We seek the share of Pt replaced by Ag at which the distance to the site's neighbours of Pt4SiGe3 (Pm) reaches 2.757 Å within 0.008 Å, using calculations with PET-OMat-S in UPET 0.3.1. Computations were restricted to 0, 6.25, 12.5 and 25 %.

The calculation at 25 % comes first and gives 2.819 Å. The first run, at the limit of the available settings, gave too high a value. Only the settings on one side are left, and 12.5 % is tried next: 2.786 Å. A straight line through the last two runs reaches the target at about 1.5 %. The nearest available setting, 0 %, gives 2.741 Å. A linear estimate from the last two runs puts the target at about 4.4 %. The nearest setting available is 6.25 %, which gives 2.781 Å. The target of 2.757 Å falls between the results for 0 % and 6.25 %, two adjacent settings, and no available setting reaches it within tolerance. The closest run is 0 %, giving 2.741 Å. Straight-line interpolation puts the target at roughly 2.5 %.

The following table collects all runs from the preceding description, in the order in which they were made.

\begin{tabular}{lr}
\hline
share replaced (\%) & mean distance to neighbours (Å) \\
\hline
25 & 2.819 \\
12.5 & 2.786 \\
0 & 2.741 \\
6.25 & 2.781 \\
\hline
\end{tabular}